Here the aim is to adjust the pressure until the lattice parameter c of Co4Ni3Cu (Pmmm) comes within 0.003 Å of 6.751 Å. Each run is a calculation with LDA in VASP 6.6.1. Only the settings 0, 2, 4 and 6 GPa are available for the calculations.

We begin at 4 GPa and obtain 6.769 Å. Our result is too high, and we use what is known to decide the next step. As pressure usually shortens the lattice parameters, the appropriate setting is 6 GPa. With it we obtain 6.753 Å. The value agrees with the target of 6.751 Å within the tolerance, which concludes the search after two runs.